Target: a volume per atom of 19.62 Å³ for AlGa3In2P6 (Cm), within 0.10 Å³. Setting: pressure. Method: r2SCAN in VASP. Calculations are available only at 0, 3, 6 and 9 GPa.

The search begins at 0 GPa, with a result of 20.44 Å³. The value so far is too high. Since pressure lowers the volume per atom, the next run uses 6 GPa. It gives 18.98 Å³. The last two runs suggest, by a straight line, about 3.4 GPa. The closest setting we can use is 3 GPa. It yields 19.61 Å³. It matches the target of 19.62 Å³ within the tolerance. No further runs are needed.